To find which of 11 films that contain zinc reaches a surface energy of 0.673 J/m² within 0.030 J/m², the candidates are calculated one after another with the unnamed plane-wave code at the PBEsol level.

Previous calculations have established the mean nearest-neighbour distance for each candidate, and the table that follows gathers these results.

```
candidate,crystal structure,film,mean nearest-neighbour distance (Å)
Mg2ZnSe2S(100),Cmc2_1,12.3 Å,2.42
MgZn4SeS4(11-20),R3m,5.8 Å,2.29
Zn5Se2S3(100),C2,8.6 Å,2.26
Mg5Zn2O7(100),C2/m,9.4 Å,2.04
Zn2Cd3Se2S3(11-20),R3m,6.1 Å,2.39
NaScZn4N4(100),P2/m,17.3 Å,2.05
Zn5TeSe2S2(100),Imm2,4.0 Å,2.32
Zn2CdHg3Se3S3(10-10),P31m,12.4 Å,2.41
ZnCd3HgTe5(010),Cm,6.8 Å,2.70
LaZnPO(100),P4/nmm,10.0 Å,2.33
Zn4TeSe2S(100),I-42m,5.7 Å,2.45
```

Since earlier results for films that contain zinc show that those with a larger mean nearest-neighbour distance mostly have a lower surface energy, the mean nearest-neighbour distance of each candidate offered a guide to where its surface energy would lie. Zn2CdHg3Se3S3(10-10) is taken as the first candidate and yields 0.262 J/m². The value lies below the target, which points to a candidate whose mean nearest-neighbour distance is smaller. For Zn5Se2S3(100), with 2.26 Å, the result is 0.893 J/m². A straight line through the last two points indicates a mean nearest-neighbour distance of about 2.31 Å, and Zn5TeSe2S2(100), whose mean nearest-neighbour distance of 2.32 Å is the nearest among the rest, returns 0.336 J/m². Joining the last two results by a straight line suggests a mean nearest-neighbour distance near 2.28 Å. The nearest remaining candidate is MgZn4SeS4(11-20), with 2.29 Å, for which the result is 0.536 J/m². After four runs, the search ends without a match. Both the accumulated results and the selection rule point to a mean nearest-neighbour distance between 2.26 Å and 2.29 Å for the sought crystal, but no remaining candidate lies in this range, and the nearest result, 0.536 J/m², belongs to MgZn4SeS4(11-20).